To find the biaxial strain in the (111) plane that brings the density of YZn (CsCl type) to 5.701 g/cm³, within a tolerance of 0.020 g/cm³, a sequence of PBEsol calculations was run with VASP 6.6.1. In practice this question can only be addressed at -2, -1, 0, +1 and +2 %, since these are the only settings at which runs are possible.

A calculation at 0 % provides the starting value of 5.875 g/cm³. The result so far was too high, and since stretching a crystal usually lowers its density, the next run used +1 %, which gave 5.790 g/cm³. On a linear estimate the target lies at about +2.0 %, and at +2 %, the nearest setting available, one obtains 5.706 g/cm³. This lies within the tolerance, and the search ended there.

Each of the calculations discussed above is listed in the table that follows, in the order in which it was run.

| strain (%) | density (g/cm³) |
|---|---|
| 0 | 5.875 |
| 1 | 5.790 |
| 2 | 5.706 |